The biaxial strain in the (0001) plane that gives Sr3Hf2SnO9 (P-3m1) a chosen mean nearest-neighbour distance

The task is to find a biaxial strain in the (0001) plane for Sr3Hf2SnO9 (P-3m1). At that biaxial strain in the (0001) plane, the mean nearest-neighbour distance should be 2.2187 Å, within 0.0010 Å. Calculations with PET-OMAD-S in UPET answer this. The settings at which a calculation may be performed are restricted to -1.6, -0.8, 0, +0.8 and +1.6 %.

The first run is at +0.8 %. It gives 2.2134 Å. So far the result was too low. It is known that stretching a crystal usually moves its atoms apart. That pointed to +1.6 % as the next setting. The run gave 2.2186 Å. The target is 2.2187 Å, and this is within the tolerance. We stop here.